Candidates: 12 point defects in crystals that contain tin. Target: a substitution energy of 2.132 eV, within 0.200 eV. Method r2SCAN, code VASP 6.6.1, one candidate per run.

Candidates and their change in volume per atom, from prior calculations:

```
candidate   crystal structure                      defect  change in volume (%)
Rb2SnBr6                Fm-3m  In-doped, cell of 36 atoms                  -0.5
NaSn5                 P-42_1m  Cd-doped, cell of 24 atoms                   0.4
ZrHf2SnO8                Pmmm   Y-doped, cell of 24 atoms                   3.0
Cu2ZnSnSe4                I-4  Si-doped, cell of 32 atoms                   2.7
Mg2SnSe3                 Immm  Bi-doped, cell of 30 atoms                   0.5
Sr2SnS4                  Ama2  Ga-doped, cell of 28 atoms                  -1.8
SiGeSnN4                 Imma  Al-doped, cell of 28 atoms                  -0.3
Zn2GeSnO6                  R3  Al-doped, cell of 40 atoms                   0.7
Si4Ge3Sn                 P3m1  As-doped, cell of 32 atoms                   0.2
SnS2                    I-42d  Bi-doped, cell of 30 atoms                   1.4
Cu2ZnSnS4               I-42m  Lu-doped, cell of 32 atoms                   0.8
SnSiO4                   Cmmm  In-doped, cell of 24 atoms                   1.5
```

For point defects in crystals that contain tin, previous results link a larger change in volume per atom to a higher substitution energy in most cases, which informs the next choice.

Starting with Y-doped ZrHf2SnO8 gives a substitution energy of 3.345 eV.

To bring the value down, Si-doped Cu2ZnSnSe4 is taken next, with a smaller change in volume per atom of 2.7 %. It gives 2.613 eV.

The value is above the target, so In-doped SnSiO4 comes next. Its change in volume per atom, 1.5 %, is smaller, and its result is 2.095 eV.

This crystal meets the criterion, so no further candidates are checked.